I looked for the strain along [010] under uniaxial stress that brings the volume per atom of VSn2 (Fddd) to 19.71 Å³, within 0.01 Å³, using PBEsol in VASP. We can only run at -0.8, 0, +0.8 and +1.6 %, which means the closest match among those is the best we can report.

First run: 0 %, giving 19.64 Å³. The value so far is too low. Since stretching a crystal usually gives it more volume, the next setting to try is +1.6 %, which gave 19.78 Å³.

A straight-line fit to the last two runs points to about +0.80 %. The nearest setting is +0.8 %, with a result of 19.71 Å³. The search ends at +0.8 %, with 19.71 Å³ against 19.71 Å³, after three runs in total.